Our target is a density of 6.9 g/cm³ for InP (zinc blende), with a tolerance of 0.1 g/cm³. The setting we vary is the share of P replaced by N, and each run uses PET-OMAD-S in UPET 0.3.1. In this workflow the setting can take the values 0, 25, 50, 75 and 100 % and nothing in between.

A first run at 75 % yields 6.2 g/cm³. That falls short of the target. To learn which way to move, we run a second calculation at 50 % and obtain 5.7 g/cm³. Since the last step went the wrong way, we switch to 100 % and get 6.9 g/cm³. The result is within the tolerance, which ends the search.